Using PBE in Quantum ESPRESSO, we calculate the work function of 13 films with (11-20) faces one at a time until one comes to 4.3 eV, within 0.1 eV.

The mean nearest-neighbour distance of each candidate is known from earlier calculations and is listed below.

```
candidate,crystal structure,film,mean nearest-neighbour distance (Å)
Y3C2I(11-20),P-3m1,5.6 Å,2.51
CdNiSe2(11-20),R3m,4.1 Å,2.35
ZrTi3N4(11-20),R-3m,6.1 Å,2.02
TaWMo(11-20),P3m1,11.3 Å,2.71
HfMoN2(11-20),P-6m2,5.5 Å,2.11
ZrTiGe2(11-20),R-3m,3.8 Å,2.54
NaTiO2(11-20),R-3m,7.5 Å,2.06
NbWCN(11-20),P3m1,7.4 Å,2.12
Ti4CN3(11-20),R-3m,4.5 Å,2.07
Ti3NbAl2C2(11-20),P3m1,7.7 Å,2.24
Li2F(11-20),CdI2 type,4.3 Å,1.84
ZrTiN2(11-20),R-3m,7.8 Å,2.07
RhRu(11-20),R-3m,5.4 Å,2.56
```

The choice is guided by what earlier results show for films with (11-20) faces, namely that a larger mean nearest-neighbour distance mostly comes with a larger work function. We start with NaTiO2(11-20), whose work function comes out as 1.9 eV. Since this falls short, we choose a candidate with a larger mean nearest-neighbour distance, namely TaWMo(11-20) (2.71 Å). Its result is 4.6 eV. The linear estimate from the last two results places the target near a mean nearest-neighbour distance of 2.64 Å. The closest remaining candidate is RhRu(11-20), at 2.56 Å, which yields 4.7 eV. The result for RhRu(11-20) runs against the guide and away from the target, which shows that the mean nearest-neighbour distance alone does not settle the matter. The search continues. To bring the value down, we pick Y3C2I(11-20), whose mean nearest-neighbour distance of 2.51 Å is smaller. This yields 3.0 eV. That is too low, so next we take a crystal with a larger mean nearest-neighbour distance: ZrTiGe2(11-20), whose mean nearest-neighbour distance is 2.54 Å. It gives 4.3 eV. Since the result lies within the tolerance, this is the crystal sought and no further candidates need checking.